The question here is at which biaxial strain in the (0001) plane the volume per atom of PdRuSi (P-62m) reaches 13.64 Å³, within 0.01 Å³. I answered it with PBEsol calculations in VASP 6.6.1. Results can be computed for -1, 0, +1 and +2 %, but not for any other setting.

The first run, at 0 %, gives 13.71 Å³. So far the result is too high. Since stretching a crystal usually gives it more volume, the next setting should be −1 %. The run with −1 % gives 13.64 Å³. The result matches 13.64 Å³ within the tolerance. So the search stops after two runs.